Searching crystals that contain zinc for a chosen minimum direct gap

Which of 10 crystals that contain zinc has a minimum direct gap of 1.28 eV, within 0.08 eV? The minimum direct gap is calculated with AM05 in VASP, one candidate at a time. The crystal structures were relaxed beforehand with r2SCAN.

The candidates and their known mean atomic masses are as follows.

\begin{tabular}{lrr}
\hline
candidate & structure & mean atomic mass (u) \\
\hline
ZnAlNO & Pmc2\_1 & 30.59 \\
ZnRh2O4 & spinel & 47.89 \\
Zn2SiSnO6 & R3 & 37.35 \\
Mg6ZnCdO8 & P2/m & 28.23 \\
Zn2Si2As3P & C2 & 55.33 \\
ZnCd5Te4Se2 & P3m1 & 107.98 \\
Mg2ZnC3N6 & C2/m & 19.51 \\
MgZn2CdS4 & P3m1 & 49.46 \\
ZnMoO4 & I4\_1/a & 37.55 \\
InGaZnO4 & R3m & 44.85 \\
\hline
\end{tabular}

The search relies on a trend seen in earlier results for crystals that contain zinc. Those with a higher mean atomic mass mostly have a smaller minimum direct gap. For a start, ZnCd5Te4Se2 is taken. Its minimum direct gap is 0.28 eV. Since the value is too low, Zn2Si2As3P is chosen next for its lower mean atomic mass, 55.33 u. It gives 1.12 eV. The last two results, on a straight line, point to a mean atomic mass of about 45.30 u. Among those left, InGaZnO4 is closest with 44.85 u. Its result is 1.26 eV. The result meets the target value 1.28 eV. This crystal is the one sought, found after three runs.